We look for the pressure that brings the maximum zone-centre phonon frequency without LO shift of Al3In2As3P2 (R3m) to 489.74 cm⁻¹, within 3.00 cm⁻¹, using GFN1-xTB calculations in tblite. The accessible settings are limited to 0, 2, 4 and 8 GPa.

The search starts at 0 GPa, which gives 423.67 cm⁻¹.

The value from the first run, taken at an end of the range, is too low. This leaves the settings on one side only, and 4 GPa comes next, giving 457.91 cm⁻¹.

Drawing a straight line through the last two results puts the target near 7.7 GPa. The run at 8 GPa, the nearest setting, gives 487.68 cm⁻¹.

That is within the tolerance. The search stops here, after three runs.

Summary of all runs, in chronological order:

| pressure (GPa) | max. phonon at Γ, no LO shift (cm⁻¹) |
|---|---|
| 0 | 423.67 |
| 4 | 457.91 |
| 8 | 487.68 |